At which biaxial strain in the (0001) plane does the strain normal to the plane of MgCdTe2 (P3m1) come to 1.42 %, to within 0.10 %? This question is addressed through PBEsol calculations carried out in GPAW 26.7.0. The available settings are limited to -1.6, -0.8, +0.8 and +1.6 %, and calculations at intermediate values are not possible.

The initial run was made at -0.8 % and produced 0.68 %.

It is established that a crystal that is stretched in a plane usually gets thinner across it. Given that the value so far is too low, the next setting to examine is -1.6 %, and its result is 1.37 %.

The search is therefore complete, having required two runs in total.